This entry records a search for the biaxial strain in the (001) plane at which Sr2ZrO4 (I4/mmm) attains a band gap of 3.461 eV to within 0.020 eV, using LDA in Quantum ESPRESSO 7.5. All structures were first relaxed with r2SCAN, and the properties were then calculated on those geometries. Calculations for this entry are available only at -4.5, -3, -1.5 and 0 %.

At -1.5 %, the starting point, the calculation yields 3.298 eV.
This is too low, and since a single run does not show which way to go, a second one is made at -4.5 %, giving 3.635 eV.
A straight line through the last two runs reaches the target at about -3.0 %. The nearest available setting is -3 %, which gives 3.462 eV.
The value is close enough to the target of 3.461 eV, which ends the search after three runs.

For reference, every run mentioned so far appears below, in the sequence in which it was performed.

\begin{tabular}{lr}
\hline
strain (\%) & band gap (eV) \\
\hline
-1.5 & 3.298 \\
-4.5 & 3.635 \\
-3 & 3.462 \\
\hline
\end{tabular}